Screening of crystals of space group Imm2 for a target effective hole mass

The question addressed is which of 8 crystals of space group Imm2 has an effective hole mass of 0.39 mₑ, within 0.04 mₑ. The effective hole mass is calculated one candidate at a time with TPSS in VASP. Relaxation of the crystal structures was carried out earlier with r2SCAN.

For each candidate, the band gap has been determined in earlier calculations. These values are collected in the table below.

```
candidate  band gap (eV)
Zn5SeS4             2.01
Mg5SeS4             3.18
Cd3TeSeS            0.70
Cd5Te4Se            0.74
Zn3TeSeS            1.27
CsRbO2              2.18
Zn5Te4Se            1.24
Si2GeSnO8           2.92
```

The selection is guided by a trend seen in earlier results for crystals of space group Imm2: where the band gap is larger, the effective hole mass is mostly larger as well.

1. A first calculation was made for Zn3TeSeS, giving 0.26 mₑ.
2. Since the result was too low, CsRbO2 was chosen next for its larger band gap of 2.18 eV. A value of 1.96 mₑ was obtained.
3. The last result lies above the target, which points to a crystal with a smaller band gap. Zn5SeS4, at 2.01 eV, produces 0.40 mₑ.

The target of 0.39 mₑ is met by this crystal, so the search is ended here.